Using FLEUR MaX-R8.1 with WC, we search for the pressure that brings the minimum direct gap of RbPbBr3 (cubic perovskite) to 0.863 eV within 0.050 eV. All structures had been relaxed with PBE prior to these calculations. Runs can be carried out only at 0, 2, 4 and 6 GPa, with no intermediate settings.

The search begins at 0 GPa, with a result of 1.655 eV. The first run used a setting at one end of the available range and gave a value above the target, so only settings on one side remain. The next run, at 2 GPa, gives 1.313 eV. A linear estimate from the last two points places the target near 4.6 GPa. We run the closest setting, 4 GPa, and obtain 1.011 eV. The change was in the right direction but too small. Moving further, to 6 GPa, yields 0.737 eV. The target of 0.863 eV lies between the results for the neighbouring settings 4 GPa and 6 GPa, but neither is within the tolerance. The closest is 6 GPa, with 0.737 eV. Linear interpolation between the two places the target at about 5.1 GPa.

The runs, in the order carried out, are collected in the following table.

```
pressure (GPa)  minimum direct gap (eV)
0                                 1.655
2                                 1.313
4                                 1.011
6                                 0.737
```